The question here is at which biaxial strain in the (10-10) plane the product of resistivity and mean free path of MoP (WC type) reaches 11.42 ×10⁻¹⁶ Ω m², within 0.02 ×10⁻¹⁶ Ω m². We answer it with PBE calculations in VASP. The choice is limited to 0, +1.5, +3 and +4.5 %. Runs at other settings are not possible.

A first run at 0 % yields 11.27 ×10⁻¹⁶ Ω m². Because the first run already sat at the end of the range and came out too low, every remaining setting lies on one side of it. We therefore continued with +3 % and obtained 11.49 ×10⁻¹⁶ Ω m². A straight line through the last two runs reaches the target at about +2.0 %. The nearest available setting is +1.5 %, which gives 11.41 ×10⁻¹⁶ Ω m². The result lies within the tolerance, which completes the search after three runs.